# Working out the pressure needed for a given density in MoB (I4_1/amd)

What we set out to find was the pressure that brought the density of MoB (I4_1/amd) to 8.740 g/cm³ within 0.010 g/cm³, using PET-MAD-S 1.6 calculations in UPET. Only the settings 0, 2, 4 and 6 GPa are admissible for the calculations.

At 0 GPa, the starting point, the calculation gave 8.600 g/cm³. Since pressure raises the density, and our value was too low, we went to 2 GPa next. It came out at 8.668 g/cm³. From the last two runs, a linear estimate gave about 4.1 GPa. We could not run exactly there, so we took 4 GPa and got 8.734 g/cm³. This was close enough to 8.740 g/cm³, so no further runs were needed.